This entry tracks a search over biaxial strain in the (100) plane for Si3Ge3N8 (Pm). The target is a strain normal to the plane of 1.98 % within 0.20 %, and each run uses PBE in GPAW. Of all possible settings, only -2.4, -1.2, +1.2 and +2.4 % can be used in a run.

At +1.2 %, the first calculation returns -0.90 %. Result too low at this point. It is known that a crystal that is stretched in a plane usually gets thinner across it. Following that, -1.2 % was tried and gave 0.98 %. Fitting a straight line to the last pair of runs points to about -2.5 %. At -2.4 %, the nearest setting on offer, the result is 1.92 %. This meets the tolerance. Search finished.